The task is to find, among 10 crystals that contain oxygen, one with a maximum zone-centre phonon frequency without LO shift of 961.17 cm⁻¹ to within 10.00 cm⁻¹. I run rigid-ion Morse in LAMMPS for one candidate after another.

The table gives the mean nearest-neighbour distance of each candidate, taken from earlier calculations.

```json
[
  {"candidate": "Ba2CaSn3O9", "structure": "P4/mmm", "mean nearest-neighbour distance (Å)": 2.2026},
  {"candidate": "Sc2ZrO5", "structure": "Cmc2_1", "mean nearest-neighbour distance (Å)": 2.0656},
  {"candidate": "CaZn3O4", "structure": "R3m", "mean nearest-neighbour distance (Å)": 1.9802},
  {"candidate": "Sr2Li2Mg2O5", "structure": "P-3m1", "mean nearest-neighbour distance (Å)": 2.2114},
  {"candidate": "BaSi3GeO9", "structure": "P-6c2", "mean nearest-neighbour distance (Å)": 1.6980},
  {"candidate": "BaGe2O5", "structure": "P-1", "mean nearest-neighbour distance (Å)": 1.8823},
  {"candidate": "MgZnO2", "structure": "P-6m2", "mean nearest-neighbour distance (Å)": 2.0092},
  {"candidate": "TiZnO3", "structure": "R-3", "mean nearest-neighbour distance (Å)": 1.9222},
  {"candidate": "MgCoGeO4", "structure": "Imma", "mean nearest-neighbour distance (Å)": 1.9162},
  {"candidate": "BaZrAl2O6", "structure": "P4/mmm", "mean nearest-neighbour distance (Å)": 2.0027}
]
```

For crystals that contain oxygen, earlier results link a larger mean nearest-neighbour distance to a lower value of maximum zone-centre phonon frequency without LO shift in most cases. I pick candidates with this in mind.

My first run is for Sr2Li2Mg2O5, and the result is 729.61 cm⁻¹. Since this falls short, the next candidate should have a smaller mean nearest-neighbour distance. I choose BaGe2O5, at 1.8823 Å, and get 886.85 cm⁻¹. The straight line through the last two results crosses the target at a mean nearest-neighbour distance near 1.7267 Å. The nearest candidate still open is BaSi3GeO9, with 1.6980 Å, and its result is 1037.77 cm⁻¹. I did not find a suitable crystal. Based on the results and the guiding rule, the target of 961.17 cm⁻¹ calls for a mean nearest-neighbour distance between 1.6980 Å and 1.8823 Å, and the candidates not yet computed all lie outside that range. Over three runs, the closest result was for BaGe2O5, with 886.85 cm⁻¹.